Which of 10 crystals of space group Cmmm that contain oxygen has a shear modulus of 67.01 GPa (tolerance 1.00 GPa)? Candidates are evaluated sequentially with SevenNet-0+D3(BJ) in SevenNet. Earlier calculations give the volume per atom of each candidate:

| candidate | volume per atom (Å³) |
|---|---|
| HfGeO4 | 11.04 |
| Zr3PbO8 | 13.39 |
| SrZr2PbO6 | 14.27 |
| La2YTaO7 | 14.72 |
| Sr2I2O | 30.06 |
| SrCaZr2O6 | 13.78 |
| BaSrHf2O6 | 14.24 |
| La2LuTaO7 | 14.43 |
| KTaO3 | 13.55 |
| ZrGeO4 | 11.32 |

Earlier results for crystals of space group Cmmm that contain oxygen show that a larger volume per atom mostly accompanies a lower shear modulus. This trend guides the choice of candidates.

1. Starting with ZrGeO4, the shear modulus is 98.04 GPa.
2. This is above the target, so the next candidate has a larger volume per atom: La2YTaO7, with a volume per atom of 14.72 Å³. It gives 66.99 GPa.

With this result, the crystal matching the target of 67.01 GPa is found.